Goal: a change in volume per atom of -4.5 % for ZrO2 (P4_2/nmc), within 0.3 %, by choice of pressure. The runs are done with PBEsol in VASP. The calculations can be set up for the following settings and no others: 5, 10, 15 and 20 GPa.

We start at 15 GPa and obtain -6.5 %.
This is too low, and one run does not show which way to go. A second run at 10 GPa gives -4.6 %.
The deviation from the target of -4.5 % is within the tolerance, so no further runs are needed.